### The electron affinity of films that contain nitrogen and a search for a target value

Which of 13 films that contain nitrogen has an electron affinity of 4.667 eV, within 0.080 eV? We calculate the electron affinity with r2SCAN in the unnamed code, one candidate at a time. The crystal structures were relaxed beforehand with a different method, PBE. We already know the band gap of each candidate from earlier calculations:

| candidate | crystal structure | film | band gap (eV) |
|---|---|---|---|
| In4P3N(11-20) | R3m | 10.2 Å | 0.737 |
| Au4N3F3(100) | C2 | 9.0 Å | 0.356 |
| Al5P3N2(11-20) | R3m | 5.4 Å | 1.004 |
| Sc3Al2N5(010) | Immm | 6.6 Å | 1.359 |
| ScAlIn2N4(010) | Cm | 6.9 Å | 1.556 |
| AlGaPN(11-20) | R3m | 7.0 Å | 0.918 |
| GaIn2As2N(100) | Imm2 | 7.8 Å | 0.985 |
| In5As4N(11-20) | R3m | 6.3 Å | 0.689 |
| ScInN2(11-20) | R-3m | 6.5 Å | 0.246 |
| AlIn2As2N(100) | Imm2 | 7.7 Å | 0.353 |
| AlGa5N6(10-10) | P31m | 4.8 Å | 1.662 |
| AlGaIn3As3N2(010) | Cm | 7.8 Å | 1.008 |
| ScAlGaN3(010) | C2/c | 9.3 Å | 1.758 |

To choose, we use what earlier results show for films that contain nitrogen. Those with a larger band gap mostly have a smaller electron affinity. We start with AlGaIn3As3N2(010). The result is 4.237 eV. That is too low. So next we pick a crystal with a smaller band gap: In4P3N(11-20), at 0.737 eV. It gives 4.619 eV. This is the crystal we were looking for.